### Setting the band gap of BeBr2 (Ibam) by share of Br replaced by I

At which share of Br replaced by I does the band gap of BeBr2 (Ibam) reach 5.838 eV, within 0.090 eV? Calculations with HSE06@PBE in GPAW answer this question. Structural relaxation preceded the calculations and was done with PBE+D3(BJ). Runs are restricted to 0, 25, 62.5, 75 and 100 %, and no intermediate settings can be computed.

The first run, at 75 %, gives 5.109 eV. One run leaves the direction open, and the value is too low. The second run, at 100 %, gives 4.719 eV.

A straight line through the last two runs reaches the target at about 28 %. The nearest available setting is 25 %, which gives 5.899 eV. This lies within the tolerance, and the search ends here.